At which biaxial strain in the (0001) plane does the density of Al3SbAs2 (P3m1) reach 4.02 g/cm³, within 0.01 g/cm³? Calculations with LDA in CP2K answer this. At settings other than -4.5, -3, -1.5 and 0 %, no runs can be done.

At -4.5 %, the first run gives 4.30 g/cm³. Next is -3 %, chosen because stretching a crystal usually lowers its density and the value so far is too high. It gives 4.21 g/cm³. By a linear estimate, the target lies at about +0.2 %. Running at the nearest setting, 0 %, yields 4.02 g/cm³. The target of 4.02 g/cm³ is met within the tolerance, and the search is complete after three runs.